Among 13 crystals that contain sulfur, one is sought whose effective electron mass equals 0.52 mₑ to within 0.02 mₑ. Candidates are calculated in turn with rev-vdW-DF2, using VASP.

The table below gives, for each candidate, the minimum direct gap obtained in earlier calculations.

| candidate | structure | minimum direct gap (eV) |
|---|---|---|
| HfS2 | CdI2 type | 1.80 |
| Ge2SbAsS5 | P3m1 | 0.50 |
| PtSn2Se2S4 | P-3m1 | 1.08 |
| B2S3 | R-3c | 1.21 |
| SnS2 | CdI2 type | 1.55 |
| Ga4Se3S | Cm | 0.85 |
| GaIn3S4 | P3m1 | 0.65 |
| Sn4SeS3 | Pm | 0.89 |
| CuBiSCl2 | Cmcm | 0.65 |
| Ge8TeSe4S3 | Pm | 0.71 |
| GaIn3Se2S2 | R3m | 0.33 |
| Ga2TeS | R3m | 0.59 |
| Mg3Bi2S2Cl8 | C2/m | 1.93 |

Within crystals that contain sulfur, earlier calculations show that a larger effective electron mass mostly accompanies a larger minimum direct gap. Candidates are chosen with this in mind.

SnS2 is calculated first and gives 0.39 mₑ.

Since the value is too low, Mg3Bi2S2Cl8 is calculated next, its minimum direct gap (1.93 eV) being larger. The result is 0.92 mₑ.

Drawing a straight line through the last two points, one expects the target at a minimum direct gap of roughly 1.64 eV. HfS2, with 1.80 eV, lies nearest to this and yields 0.56 mₑ.

The search ends without a match. From the results so far and the rule that guided the search, the wanted crystal should have a minimum direct gap between 1.55 eV and 1.80 eV. None of the untried candidates falls in that range. The closest result was that of HfS2, at 0.56 mₑ.